**Choosing the pressure that gives ZrTi9Ge6 (Amm2) its target volume per atom**

The volume per atom of ZrTi9Ge6 (Amm2) is to be brought to 15.42 Å³, within 0.04 Å³, by choosing the pressure. Each run is a PBEsol calculation in GPAW. Calculations can only be run at the following settings: 0, 3, 6 and 9 GPa.

Run 1 at 0 GPa: 16.00 Å³. So far the result is too high, and pressure lowers the volume per atom. This points to 6 GPa, where we obtain 15.39 Å³. The target of 15.42 Å³ is met at 6 GPa (15.39 Å³), after two runs. Interpolation between the runs puts the exact value of 15.42 Å³ at about 5.70 GPa.